We asked at which strain along [11-20] under uniaxial stress the band gap of SrBi2O6 (P-31m) reaches 2.876 eV, to within 0.010 eV, and answered this with evGW0@PBEsol calculations in VASP. We did not relax the structures again. They had already been relaxed with r2SCAN. Runs could be performed only at 0, +1, +2 and +3 %.

The search begins at +1 %, with a result of 2.814 eV. This is too low, and a single run does not show in which direction to move, so a second run was made at 0 %. It gives 2.872 eV. That result lies within the tolerance, so the search stops after two runs.